**Which of the crystals that contain molybdenum has the wanted minimum direct gap**

We are looking for a crystal among 8 crystals that contain molybdenum whose minimum direct gap is 1.39 eV, give or take 0.02 eV. Each candidate is calculated separately with LDA in FLEUR MaX-R8.1. Before running these calculations, we relaxed all structures with r2SCAN+D3(BJ). For every candidate, the mean atomic mass is known beforehand and listed here.

\begin{tabular}{lr}
\hline
candidate & mean atomic mass (u) \\
\hline
MoSeS (C2/m) & 68.99 \\
WMoSe4 (P-6m2) & 99.28 \\
WMoSe2S2 (P-6m2) & 83.64 \\
W2MoS6 (P3m1) & 72.89 \\
WMo3Se2S6 (Pm) & 68.50 \\
MoS2 (R3m) & 53.36 \\
WMoSeS3 (P3m1) & 75.82 \\
Mo2SeS3 (Pm) & 61.18 \\
\hline
\end{tabular}

Among crystals that contain molybdenum, a higher mean atomic mass mostly goes with a smaller minimum direct gap, according to earlier results. That helps us decide which candidate to try.

The first candidate is WMoSe4, and its minimum direct gap comes out as 1.28 eV. Since the result is too low, the next candidate should have a lower mean atomic mass. We take WMoSe2S2 (83.64 u) and get 0.62 eV. The result for WMoSe2S2 breaks the rule of thumb, a reminder that the mean atomic mass is not the only factor. The search continues. To bring the result up, we choose Mo2SeS3, whose mean atomic mass of 61.18 u is lower. Its result is 1.51 eV. A linear estimate from the last two results points to a mean atomic mass of roughly 64.21 u. The closest candidate left is WMo3Se2S6, at 68.50 u, which gives 1.38 eV. This is the crystal we were looking for, so the search stops here.